# Search for a specific lattice parameter a among crystals of space group P-3m1 that contain arsenic

To find a lattice parameter a of 3.2806 Å, within 0.0500 Å, among 10 crystals of space group P-3m1 that contain arsenic, I ran r2SCAN+rVV10 calculations in VASP 6.6.1 for one candidate after another.

The mean atomic mass of each candidate is already known and is listed below.

\begin{tabular}{lr}
\hline
candidate & mean atomic mass (u) \\
\hline
BSbAs2 & 71 \\
PtAs2 & 115 \\
Zr2As2S & 73 \\
GeAs4Te6S & 97 \\
As4SeS & 68 \\
AlBAs2 & 47 \\
BaCd2As2 & 102 \\
Ge2As2Te5 & 104 \\
Ti3AsO2 & 42 \\
BaMg2As2 & 67 \\
\hline
\end{tabular}

Among crystals of space group P-3m1 that contain arsenic, a higher mean atomic mass has generally gone together with a larger lattice parameter a in earlier results. The selection here is guided accordingly.

The calculation for BaMg2As2, the first candidate, gives 4.4667 Å. The value is too high. Moving to a lower mean atomic mass, the next candidate was Ti3AsO2, with 42 u, and it gave 3.1989 Å. A linear estimate from the last two points places the target near a mean atomic mass of 44 u. The closest remaining candidate is AlBAs2, at 47 u, which yielded 3.2962 Å. The result agrees with 3.2806 Å, which identifies this crystal as the one sought.